At which biaxial strain in the (001) plane does the effective electron mass of La4SeSO4 (P2/m) reach 1.014 mₑ, within 0.005 mₑ? We answer this with calculations using PBE in SIESTA 5.4.2. Runs are available at 0, +1.2, +2.4 and +3.6 % and at no other settings.

A first calculation at +1.2 % yields 0.997 mₑ. This falls short of the target. To find out which way to move, we make a second run at +3.6 %, which gives 1.074 mₑ. With the target between the runs at +1.2 % and +3.6 %, the natural next step is +2.4 %. There we obtain 1.012 mₑ. That is within the tolerance, and no further runs are needed. An interpolation between the runs puts the exact target of 1.014 mₑ at about +2.44 %.